The bulk modulus across crystals that contain carbon: looking for a given value

Among 15 crystals that contain carbon, one with a bulk modulus of 220.1 GPa is wanted. Results within 8.0 GPa count as a match. The bulk modulus comes from PET-OMat-S calculations in UPET, done for one candidate after another. The table below lists the volume per atom of each candidate. These values come from earlier calculations.

| candidate | volume per atom (Å³) |
|---|---|
| ZrNbCN (I4_1md) | 11.886 |
| TiCrCN (Cm) | 9.412 |
| Zr2SiC3 (Cm) | 12.380 |
| Zr2AgC (P6_3/mmc) | 17.442 |
| Si10GeSnC8 (P1) | 12.871 |
| GePb3C2 (Cm) | 23.316 |
| NbVC2 (P-6) | 11.115 |
| HfTi2C3 (P-3m1) | 11.008 |
| Hf5P4C (I4/m) | 16.946 |
| HgGeB2C (Pmn2_1) | 14.927 |
| La3InC (Pm-3m) | 28.798 |
| TiVCr4C4 (C2/m) | 9.827 |
| HfMoCN (R3m) | 11.165 |
| CsY2AsC (P4mm) | 34.857 |
| Si4GeSnPbC5 (Cm) | 14.057 |

We use a trend to guide the search. For crystals that contain carbon, earlier results link a larger volume per atom to a lower bulk modulus in most cases.

I started with Hf5P4C. The calculation gives 141.8 GPa.

This result is too low. So the next candidate should have a smaller volume per atom. I chose TiVCr4C4, with a volume per atom of 9.827 Å³. It gives 203.5 GPa.

The value lies below the target. A crystal with a smaller volume per atom is therefore next. This is TiCrCN, at 9.412 Å³. The result is 218.5 GPa.

This crystal meets the target. No further candidates need to be checked.